### Matching a chosen static permittivity within crystals with the fluorite structure

Of 8 crystals with the fluorite structure, one is sought whose static permittivity is 9.80, within 1.00. Runs use PBE in the unnamed plane-wave code, one candidate after another. From earlier calculations, the candidates have the following values of band gap.

| candidate | band gap (eV) |
|---|---|
| BaF2 | 6.730 |
| SrCl2 | 5.236 |
| CdF2 | 2.915 |
| HfO2 | 3.746 |
| MgF2 | 6.183 |
| PbF2 | 4.422 |
| CaF2 | 7.142 |
| SrF2 | 6.785 |

Among crystals with the fluorite structure, a larger band gap has mostly gone with a lower static permittivity in earlier results. The search uses this as a guide, within crystals with the fluorite structure.

The first candidate is PbF2, with a static permittivity of 35.34. Too high. The next candidate should have a larger band gap, so CaF2 (7.142 eV) is tried. It gives 8.73. A straight line through the two latest results meets the target at a band gap of about 7.033 eV. SrF2 (6.785 eV) is the nearest still untried, and it gives 7.85. For SrF2, the result moved away from the target rather than towards it. Band gap is therefore not the whole story. The search continues. Since the value is too low, BaF2 is chosen for its smaller band gap of 6.730 eV. Its result is 9.12. That result meets the target of 9.80, and the search stops after four runs.